Matching a wanted density of states near the Fermi level within crystals that contain rhodium

There are 10 crystals that contain rhodium to choose from. We want a density of states near the Fermi level of 0.925 states/eV per atom, with a tolerance of 0.030 states/eV per atom. FLEUR computes one candidate at a time with WC. Before these calculations, the structures had been relaxed with PBEsol.

The following table shows the mean atomic mass for each candidate. These values are known in advance.

| candidate | mean atomic mass (u) |
|---|---|
| Al3Rh (P4/mmm) | 46 |
| Al3Rh (P-6m2) | 46 |
| VRh (P4/mmm) | 77 |
| RhPb (CsCl type) | 155 |
| BaRh2P2 (I4/mmm) | 81 |
| Co4PdPt2Rh (P2/m) | 104 |
| GdRh5 (P6/mmm) | 112 |
| NbAlRh2 (P4/mmm) | 81 |
| TiRh3 (Cu3Au type) | 89 |
| ZrRh2Sn (Heusler) | 104 |

We limit the rule to crystals that contain rhodium. For these, earlier results show that a higher mean atomic mass mostly means a higher density of states near the Fermi level. The next candidate is chosen accordingly.

The first candidate is Al3Rh (P4/mmm). Its density of states near the Fermi level comes out as 0.400 states/eV per atom. Too low. The next candidate needs a higher mean atomic mass. We take Co4PdPt2Rh, at 104 u. The result is 1.105 states/eV per atom. The last two results define a straight line. It reaches the target at a mean atomic mass of roughly 89 u. The nearest candidate left is TiRh3, at 89 u, which gives 0.912 states/eV per atom. That is the crystal we wanted. The search took three runs.